Question: at which pressure does the band gap of ZnPbS2 (P-6m2) reach 0.933 eV, within 0.010 eV? Calculations with PW91 in PySCF 2.15.1 answer it. The geometries used here were relaxed with rev-vdW-DF2 beforehand. Calculations can be done at 0, 0.5, 1 and 1.5 GPa and at no other settings.

The search starts at 1 GPa, which gives 0.785 eV. The result is too low. To find the direction, a second run is made at 0.5 GPa, which gives 0.878 eV.

Drawing a straight line through the last two results puts the target near 0.20 GPa. The closest available setting is 0 GPa, which gives 0.938 eV. This meets the target of 0.933 eV within tolerance, and no further runs are needed.